This search looks for the biaxial strain in the (010) plane that brings the in-plane stress of Mg3Cd4HgSe8 (Pm) to -1.1 GPa within 0.1 GPa, using GPAW 26.7.0 with LDA. You can choose from -2, -1, +1 and +2 %. Other settings cannot be run.

Our first setting is -1 %, which gives -0.7 GPa. The current result is too high. It is known that more stretching needs more tensile stress, so the search continues with -2 %. This gives -1.3 GPa. This search finishes without a setting inside the tolerance. The target of -1.1 GPa sits between the results of the neighbouring settings -2 % and -1 %. The better of the two is -2 %, giving -1.3 GPa, and a straight line between them meets the target at roughly -1.7 %.